Finding the biaxial strain in the (0001) plane that gives TaNbS4 (P-3m1) the desired volume per atom

The search described below seeks the biaxial strain in the (0001) plane at which TaNbS4 (P-3m1) has a volume per atom of 20.371 Å³, within 0.060 Å³, with every run done with rVV10 in the unnamed plane-wave code. Runs are available at -2, -1, 0, +1 and +2 % and at no other settings, which means the setting in question can only be one of these.

A first calculation at 0 % yields 19.784 Å³. It is known that stretching a crystal usually gives it more volume. With the current value too low, this pointed the search toward +1 %, and the run there gave 20.076 Å³. From a straight line through the last two runs, the target should be reached at about +2.0 %. The next run is therefore made at +2 %, the nearest setting available, and gives 20.366 Å³. This satisfies the tolerance, and the search is complete.

For reference, the runs discussed so far are listed below in chronological order.

```
strain (%)  volume per atom (Å³)
0                         19.784
1                         20.076
2                         20.366
```